This search looks for the thickness of a hydrogen-capped film with (010) faces that brings the ionisation energy of Si7Ge (Cmm2) to 4.402 eV within 0.020 eV. All runs use PBE in Quantum ESPRESSO. Only the settings 4.7, 9.5, 14.2 and 19 Å were available for the runs.

The search begins at 4.7 Å, with a result of 5.067 eV. Starting at the edge of the range produced a result that was too high. The search therefore continues on the one remaining side with 14.2 Å, for which the calculation gives 4.449 eV. The direction was right, the distance not. At 19 Å, further on, the result is 4.390 eV. With this value inside the tolerance, the search stops after three runs.